Screening of crystals that contain chlorine for a target band gap

Calculations with PBE in the unnamed plane-wave code are made, candidate by candidate, to find which of 14 crystals that contain chlorine reaches a band gap of 2.3 eV within 0.1 eV. The table below lists the formation energy of each candidate, taken from earlier calculations.

| candidate | formation energy (eV/atom) |
|---|---|
| FeNiCl4 (Cmmm) | -0.66 |
| Rb2HfI2Cl4 (I4/mmm) | -1.80 |
| Ba2SiN2Cl2 (C2/m) | -1.39 |
| Rb2HfI3Cl3 (Fmm2) | -1.68 |
| RbNiCl3 (P6_3/mmc) | -1.23 |
| CsKSn4Cl10 (I422) | -1.32 |
| Mn2BiCl (P-6m2) | 0.13 |
| La2Mn2N3Cl3 (P-6m2) | -0.86 |
| CsLiAuCl3 (Ama2) | -1.33 |
| SrPb2Cl6 (I4/mmm) | -1.48 |
| Cs2CoNiCl6 (P-3m1) | -1.25 |
| Rb4BrClF2 (P4/m) | -2.19 |
| In2Ag2IBr2Cl (P4mm) | -0.52 |
| Na4Li2MnCl8 (I4/mmm) | -1.69 |

A trend is known from earlier results for crystals that contain chlorine: a higher formation energy mostly goes with a smaller band gap. It is applied here to guide the choice. Calculation of the first candidate, SrPb2Cl6, yields 2.0 eV. With the result too low, Rb2HfI3Cl3 is calculated next, as its formation energy of -1.68 eV/atom is lower. The value obtained is 2.4 eV. The crystal sought is thereby found, and no further candidates are examined.